# Setting the density of states near the Fermi level of NbN (NiAs type): a search over share of N replaced by C

Search over share of N replaced by C for NbN (NiAs type). Goal: density of states near the Fermi level 0.422 states/eV per atom ± 0.010 states/eV per atom. Each run uses PBE in VASP. The available settings are limited to 0, 12.5, 50, 87.5 and 100 %.

First run, at 100 %: 0.487 states/eV per atom. Run one sat at the edge of the available settings and came out too high. With one side left to search, 50 % is next. Result: 0.416 states/eV per atom.

The target is 0.422 states/eV per atom, and this result is within tolerance. The search ends after two runs. Exactly 0.422 states/eV per atom corresponds, by interpolation, to about 54.2 %.